The question was at which pressure the minimum direct gap of AlB2N3 (Cmcm) would be 2.89 eV, with a tolerance of 0.01 eV. It was answered by runs with revTPSS in VASP 6.6.1. The crystal structures had been relaxed beforehand with rev-vdW-DF2. At no setting other than 0, 2, 4 and 8 GPa was a run possible.

The first run, at 0 GPa, gave 2.66 eV. At the outermost setting, the first run had returned a value below the target. The search continued on the one remaining side with 4 GPa, which gave 2.78 eV. A straight line through the last two runs reached the target at about 7.7 GPa. The nearest available setting, 8 GPa, gave 2.89 eV. This lay within the tolerance, and no further settings were tried.

A record of all runs, kept in the order in which they were made, follows.

| pressure (GPa) | minimum direct gap (eV) |
|---|---|
| 0 | 2.66 |
| 4 | 2.78 |
| 8 | 2.89 |